Selecting from tin-doped crystals that contain sulfur by target change in volume per atom

The aim is to find, among 10 tin-doped crystals that contain sulfur, one with a change in volume per atom of 2.855 %, to within 0.050 %. The change in volume per atom is calculated with SevenNet-l3i5+D3(BJ) in SevenNet, one candidate at a time. Earlier calculations supply the distance to the site's neighbours for the candidates, tabulated here.

| candidate | crystal structure | defect | mean distance to neighbours (Å) |
|---|---|---|---|
| SbSI | Pnma | Sn-doped, cell of 24 atoms | 2.72 |
| Ga4Te2SeS | P3m1 | Sn-doped, cell of 32 atoms | 2.76 |
| Ga2TeS2 | I4_1md | Sn-doped, cell of 30 atoms | 2.60 |
| InS | P6_3/mmc | Sn-doped, cell of 32 atoms | 2.64 |
| Pd3P2S8 | P-3m1 | Sn-doped, cell of 26 atoms | 2.40 |
| GaIn3Se2S2 | P3m1 | Sn-doped, cell of 32 atoms | 2.65 |
| GaIn3S4 | P3m1 | Sn-doped, cell of 32 atoms | 2.63 |
| Ga3InS4 | P3m1 | Sn-doped, cell of 32 atoms | 2.53 |
| TaInSe2S2 | Pm | Sn-doped, cell of 24 atoms | 2.64 |
| Ga3InSe2S2 | P3m1 | Sn-doped, cell of 32 atoms | 2.61 |

For tin-doped crystals that contain sulfur, earlier data link a larger distance to the site's neighbours to a smaller change in volume per atom in most cases, and this steers the selection.

A first calculation, for Sn-doped SbSI, gives −0.482 %. That is too low. The next candidate has a smaller distance to the site's neighbours: Sn-doped Pd3P2S8 (2.40 Å), which gives 2.831 %. This crystal is the one sought, and the search ends.